# Crystals of space group P6/mmm: search by elastic constant C11

This page follows a search among 13 crystals of space group P6/mmm for an elastic constant C11 of 434.51 GPa, within 20.00 GPa. Each candidate gets its own PET-MAD-S 1.6 calculation in UPET 0.3.1.

For each candidate, we already know the mean nearest-neighbour distance from previous calculations. The table collects these values.

| candidate | mean nearest-neighbour distance (Å) |
|---|---|
| MoO3 | 1.897 |
| NaAlAg3 | 2.776 |
| BaBi2 | 3.395 |
| SrSn2 | 3.141 |
| YH2Cl | 2.325 |
| SrGa2 | 2.801 |
| LiMgC12 | 1.571 |
| Ti | 2.706 |
| Sc2Nb2Al3 | 2.725 |
| Nb | 2.663 |
| NbB2 | 2.009 |
| RbC8 | 1.625 |
| LaRu3B2 | 2.349 |

The choice of candidates follows earlier results for crystals of space group P6/mmm, in which those with a larger mean nearest-neighbour distance mostly show a lower elastic constant C11.

1. Our first calculation, for LaRu3B2, yields 311.34 GPa.
2. Since the value is too low, we try MoO3, which has a smaller mean nearest-neighbour distance (1.897 Å). It gives 339.37 GPa.
3. This is too low, so we move to a crystal with a smaller mean nearest-neighbour distance: RbC8, with 1.625 Å. It gives 451.88 GPa.

RbC8 meets the target with 451.88 GPa, after three runs.